Here we search 9 crystals of space group Fd-3m for a volume per atom of 13.4 Å³. The tolerance is 0.6 Å³. We calculate one candidate after the other with MACE-MPA-0 in MACE. The mean atomic mass is already known for every candidate. Here it is:

| candidate | mean atomic mass (u) |
|---|---|
| RbOs2Se6 | 104.4 |
| CoRh | 80.9 |
| Si3N4 | 20.0 |
| Lu2Si2O7 | 47.1 |
| SnS2 | 60.9 |
| AlAg | 67.4 |
| Nb2Cd2O7 | 47.5 |
| Cd2Re2O7 | 64.5 |
| La2Hf2O7 | 67.9 |

We can lean on earlier results for crystals of space group Fd-3m. In those, crystals with a higher mean atomic mass mostly had a larger volume per atom. The choice follows this trend.

1. We start with Si3N4. The result is 8.5 Å³.
2. The result is too low. We move to a higher mean atomic mass and take Lu2Si2O7 (47.1 u). It gives 9.9 Å³.
3. This is too low, so we go to a crystal with a higher mean atomic mass. That is SnS2, with 60.9 u. Its result is 23.8 Å³.
4. Using a straight line through the last two results, we aim for a mean atomic mass near 50.6 u. The best match left is Nb2Cd2O7, at 47.5 u. It gives 13.4 Å³.

The search is over after four runs: this crystal is the one we were looking for.